For Zn3Hg3Te5Se (P3m1), we look for the biaxial strain in the (0001) plane that gives a mean nearest-neighbour distance of 2.6622 Å (within 0.0007 Å). Calculations with PET-OMAD-S in UPET will tell us. Runs are possible at 0, +0.5, +1 and +1.5 %, and at no other setting.

We begin with a run at 0 %. It returns 2.6569 Å. Physics tells us that stretching a crystal usually moves its atoms apart. The value is too low, so we step to +1 %. The result is 2.6670 Å.

Fit a straight line to the last two points. The target falls at roughly +0.52 %. So we run at +0.5 %, the nearest setting. We get 2.6622 Å. That is within the tolerance, so the search ends.